For AlGa4In3As8 (Pm), we search for the share of In replaced by Sc that gives a density of 4.71 g/cm³ within 0.04 g/cm³, using PET-OMat-S in UPET. The data set contains runs at 0, 33.3, 66.7 and 100 % only.

We start at 66.7 % and obtain 4.45 g/cm³. That is too low, and one run does not show which way to go, so a second run follows at 0 %. It gives 5.00 g/cm³. From a linear estimate through the last two points, the target lies near 35 %. We take 33.3 %, the nearest setting, and get 4.73 g/cm³. This value falls within the tolerance of the target, so the search ends here after three runs.